Which of 12 crystals that contain zirconium has a maximum zone-centre phonon frequency without LO shift of 196 cm⁻¹, within 30 cm⁻¹? Candidates are run in turn with PET-OMAD-S in UPET. The table below gives the mean atomic mass of every candidate, known in advance.

| candidate | structure | mean atomic mass (u) |
|---|---|---|
| Zr2Nb3N5 | R-3m | 53.12 |
| ZrTiH2 | Pmmm | 35.28 |
| ZrAlNi2 | Heusler | 58.90 |
| ZrInCu2 | Heusler | 83.28 |
| LiZrPt2 | Heusler | 122.08 |
| ZrOs | CsCl type | 140.73 |
| ZrHf2C2N | P-3m1 | 81.04 |
| ZrHfTi2Si4 | Pmmm | 59.72 |
| Zr3HfSi4 | Pm | 70.56 |
| ZrTa3Si4 | Pm | 93.30 |
| ZrMoN2 | P-3m1 | 53.80 |
| ZrNbSi2 | Pmmm | 60.08 |

For crystals that contain zirconium, earlier results link a higher mean atomic mass to a mostly lower maximum zone-centre phonon frequency without LO shift. The next candidate is chosen on that basis.

The search begins with Zr3HfSi4, for which the result is 395 cm⁻¹. This is too high, so a crystal with a higher mean atomic mass is next: ZrTa3Si4, with 93.30 u. It gives 430 cm⁻¹. The value for ZrTa3Si4 went the wrong way, which shows that mean atomic mass is not all that counts. The search proceeds. Since the result is above target, LiZrPt2 is chosen for its higher mean atomic mass of 122.08 u. It gives 376 cm⁻¹. Since the result is above target, ZrOs is chosen for its higher mean atomic mass of 140.73 u. It gives 177 cm⁻¹. The value agrees with 196 cm⁻¹ within tolerance, which identifies this crystal as the one being searched for.